VO2 (Pnma): density as controlled by biaxial strain in the (001) plane

Using revTPSS in VASP, the biaxial strain in the (001) plane was adjusted from run to run to bring the density of VO2 (Pnma) to 4.177 g/cm³, within 0.005 g/cm³. The available settings are limited to 0, +1.5, +3 and +4.5 %.

Run 1 is at 0 % and gives 4.244 g/cm³. It is known that stretching a crystal usually lowers its density. As the value at this point was too high, +3 % was chosen next and returned 4.179 g/cm³. That lies close enough to 4.177 g/cm³, and the search stops after two runs.